We search for the pressure that brings the lattice parameter a of TaNbO4 (Pmmm) to 2.917 Å within 0.002 Å, using MACE-MPA-0 in MACE. The available runs cover 0, 3, 6 and 9 GPa and no settings in between.

The search begins at 0 GPa, which gives 2.961 Å. The current result is too high, and pressure usually shortens the lattice parameters. The search therefore tries 6 GPa next and obtains 2.930 Å. The linear estimate from the last two runs puts the target near 8.5 GPa. We run the closest setting, 9 GPa, and get 2.917 Å. The result lies within the tolerance, which ends the search after three runs.